Which biaxial strain in the (001) plane brings the basal-plane Drude plasma energy of TiAl3 (I4/mmm) to 4.39 eV, within 0.01 eV? Calculations with PBEsol in the unnamed plane-wave code can answer this. Calculations can only be run at the following settings: -0.75, 0, +0.75 and +1.5 %.

At +0.75 %, the calculation gives 4.30 eV.

Too low, but with only one run the direction is unknown. A run at 0 % gave 4.38 eV.

That is close enough to the target of 4.39 eV, and the search concludes after two runs.